**Screening crystals of two elements for a chosen refractive index**

With PBE+D3 in Quantum ESPRESSO 7.5, the refractive index of 10 crystals of two elements is calculated in turn to find one within 0.1 of 1.6. Earlier calculations give the minimum direct gap of each candidate:

```json
[
  {"candidate": "MgS", "structure": "rock salt", "minimum direct gap (eV)": 3.76},
  {"candidate": "LiI", "structure": "rock salt", "minimum direct gap (eV)": 4.42},
  {"candidate": "AlN", "structure": "zinc blende", "minimum direct gap (eV)": 4.07},
  {"candidate": "Al2O3", "structure": "R-3c", "minimum direct gap (eV)": 5.96},
  {"candidate": "LiCl", "structure": "wurtzite", "minimum direct gap (eV)": 6.10},
  {"candidate": "LiBr", "structure": "rock salt", "minimum direct gap (eV)": 5.10},
  {"candidate": "KH", "structure": "rock salt", "minimum direct gap (eV)": 3.44},
  {"candidate": "MgBr2", "structure": "CdI2 type", "minimum direct gap (eV)": 4.31},
  {"candidate": "AlP", "structure": "zinc blende", "minimum direct gap (eV)": 3.21},
  {"candidate": "SrS", "structure": "rock salt", "minimum direct gap (eV)": 2.94}
]
```

For crystals of two elements, earlier results link a larger minimum direct gap to lower values of refractive index in most cases, which guides the choice of candidate. The first result, for MgS, is 2.3. This is more than the target, which points toward a larger minimum direct gap. Al2O3, with 5.96 eV, gives 1.8. The value is too high, so LiCl is tried next for its larger minimum direct gap of 6.10 eV. It gives 1.6. This is the crystal that was looked for, and the search ends.